Target maximum atomic spin moment among crystals that contain tellurium

Among 11 crystals that contain tellurium, one with a maximum atomic spin moment of 1.147 μB (tolerance 0.100 μB) is sought. Each candidate is calculated in turn with PBE+D3(BJ) in the unnamed code. Known mean nearest-neighbour distances of the candidates, from earlier calculations:

```
candidate          mean nearest-neighbour distance (Å)
ReTeSe (P-6m2)                                    2.61
ZrHf2VTe8 (P-3m1)                                 2.83
Ta3VTe8 (P3m1)                                    2.76
VSnTe4 (P2/m)                                     2.73
LaVTe2Se2 (P-6m2)                                 2.86
V2TeS3 (P3m1)                                     2.40
LaNdTe6 (Amm2)                                    3.15
V2Te3Se (P-3m1)                                   2.62
LaTbTe6 (Amm2)                                    3.13
MgTiP2Te6 (C2)                                    2.53
Cr2SiGeTe6 (R3)                                   2.55
```

The choice is guided by earlier results for crystals that contain tellurium: a larger mean nearest-neighbour distance mostly means a larger maximum atomic spin moment.

The first run, for V2TeS3, gives 0.661 μB. Too low. Next is MgTiP2Te6, whose mean nearest-neighbour distance is larger (2.53 Å). Result: 0.455 μB. MgTiP2Te6 moves away from the target, so mean nearest-neighbour distance is not the only factor. Continuing. Since the value falls short of the target, we turn to a crystal with a larger mean nearest-neighbour distance, V2Te3Se (2.62 Å). Its result is 0.798 μB. Linear estimate from the last two results: mean nearest-neighbour distance about 2.71 Å. Closest remaining: VSnTe4 at 2.73 Å, result 1.119 μB. The result meets 1.147 μB within the tolerance, and this crystal is the one looked for.